At what biaxial strain in the (0001) plane does the in-plane stress of AlB2PN2 (P3m1) reach −3.49 GPa, within 0.70 GPa? We answer this with LDA calculations in Quantum ESPRESSO 7.5. Calculations can only be run at the following settings: -1.5, -0.75, +0.75 and +1.5 %.

The first run, at −1.5 %, gives −6.98 GPa. More stretching needs more tensile stress, as is well established. With the value too low, the search moves to −0.75 % and obtains −3.79 GPa. Close enough to −3.49 GPa, so the search is complete.